### Which of the crystals that contain tin has the minimum direct gap we want

Let's search 8 crystals that contain tin for one whose minimum direct gap comes to 1.6 eV, within 0.1 eV, calculating one candidate at a time with HSE06 in the unnamed plane-wave code. For the structures, we used ones already relaxed with r2SCAN, a separate method from the one used here. What we have to start with is the mean atomic mass of each one:

```
candidate   structure  mean atomic mass (u)
WSnO5              Cm                    55
BeAu2SnS4         I-4                    81
ZrSn2Pb3O9       Cmmm                    73
Mg2GeSnO6        C2/m                    34
CdAg2SnTe4      I-42m                   120
ZrSnS4            I-4                    56
SiSn3O8          C2/m                    43
HfSnS4           Imma                    71
```

Because earlier results for crystals that contain tin show a higher mean atomic mass mostly paired with a smaller minimum direct gap, the mean atomic mass guides which candidate to try.

1. The search opens with CdAg2SnTe4, with a minimum direct gap of 0.6 eV.
2. This undershoots. The search turns to ZrSn2Pb3O9, whose mean atomic mass is lower at 73 u. The result is 3.8 eV.
3. The value is too high. A crystal with a higher mean atomic mass is taken next, BeAu2SnS4 (81 u), and gives 0.9 eV.

So this is where the search ends up after three runs. From the results so far and the rule we used to steer it, the crystal we want should have a mean atomic mass between 73 u and 81 u, with 1.6 eV as the goal. None of the candidates we haven't tried yet falls inside that range. The closest result was for BeAu2SnS4, at 0.9 eV.